**A search among crystals of space group R3 for a given volume per atom**

The aim is to identify, among 10 crystals of space group R3, one with a volume per atom of 10.5 Å³ within 0.3 Å³. The candidates are calculated one after the other with PBE in VASP 6.6.1. The following table gives the mean atomic mass of the candidates, which is available before any calculation is made.

```
candidate       mean atomic mass (u)
Zn2GePbO6                      50.66
Al3GaO6                        24.67
Sc2TaNbSe6                     83.76
Ni3TeO6                        39.97
Ni3RuSn4                       94.00
CdFeCoSb2P6O24                 29.73
TaNbCu2O6                      49.69
ScNi2RuO6                      35.94
ZrTiNi2O6                      35.25
CaSc2SnO6                      34.47
```

For crystals of space group R3, a higher mean atomic mass has mostly been found to go with a larger volume per atom in earlier results, and the choice of the next candidate is guided accordingly.

As the first candidate, Ni3RuSn4 is taken. Its volume per atom comes out as 16.8 Å³. This result is too high, so a crystal with a lower mean atomic mass is taken next: Zn2GePbO6, with a mean atomic mass of 50.66 u. It gives 11.4 Å³. From a straight line through the two most recent results, a mean atomic mass of about 43.44 u is expected to meet the target. The next candidate is Ni3TeO6, whose mean atomic mass of 39.97 u comes closest, and the result is 10.7 Å³. The target of 10.5 Å³ is met within the tolerance, and the search among the crystals ends here.